Selection of crystals of space group R3m by maximum zone-centre phonon frequency without LO shift

The objective is to find, among 10 crystals of space group R3m, a crystal whose maximum zone-centre phonon frequency without LO shift is 260 cm⁻¹ within 20 cm⁻¹. Each candidate is calculated separately with PET-OMat-S in UPET 0.3.1. The mean atomic mass of each candidate is already known and is listed below.

| candidate | mean atomic mass (u) |
|---|---|
| NbRuCN | 55.00 |
| Zn5SeS4 | 53.41 |
| HfTa2Nb2N5 | 79.62 |
| AlCuAsCl | 50.23 |
| ScIn3Pt2 | 129.93 |
| Co2Ni3Cu2 | 60.15 |
| ScAlBi2 | 122.47 |
| ZrCrCN | 42.31 |
| AlGa2In2N5 | 46.61 |
| Si4PbC5 | 37.96 |

For crystals of space group R3m, earlier results indicate that the maximum zone-centre phonon frequency without LO shift is mostly lower where the mean atomic mass is higher. This trend is used to select the next candidate.

The initial candidate is Zn5SeS4, which gives 325 cm⁻¹.

Since the result exceeds the target, the next candidate should have a higher mean atomic mass. This is Co2Ni3Cu2 (60.15 u), which gives 285 cm⁻¹.

The result lies above the target, so HfTa2Nb2N5 is taken next because of its higher mean atomic mass of 79.62 u. It gives 536 cm⁻¹.

The result for HfTa2Nb2N5 moved away from the target, contrary to the rule of thumb. This indicates that the mean atomic mass is not the sole factor. The search continues. With the result too high, a candidate with a higher mean atomic mass is selected, namely ScAlBi2 at 122.47 u. It yields 263 cm⁻¹.

This crystal meets the target of 260 cm⁻¹ within the tolerance and is the one sought.